The question here is at which biaxial strain in the (001) plane the density of Mn4ZnO8 (C2/m) comes within 0.007 g/cm³ of 4.513 g/cm³. I answered it with PBE calculations in Quantum ESPRESSO. My runs can be set up at 0, +0.8, +1.6 and +2.4 % and nowhere else.

A first calculation at 0 % gives 4.648 g/cm³. The current value is too high. From physics, stretching a crystal usually lowers its density. The next setting is therefore +0.8 %, and there the value is 4.602 g/cm³.

The linear estimate from the last two runs is about +2.35 %. I used +2.4 %, the nearest setting available, and it gives 4.513 g/cm³. The result meets the target of 4.513 g/cm³ within the tolerance, so the search ends after three runs.